The goal is a lattice parameter c of 5.6286 Å for CO2 (Pbcn), give or take 0.0300 Å. The question is what pressure gets there. We use HSE06+D3 calculations in VASP to find out. Runs were possible at a fixed set of settings only. These were 0, 2, 4 and 8 GPa.

We start at 0 GPa. The result is 5.9485 Å.

The search tries 2 GPa next and gets 5.6343 Å. The reason for this choice is simple. The value was too high, and pressure usually shortens the lattice parameters. The value is within the tolerance. No further runs are needed.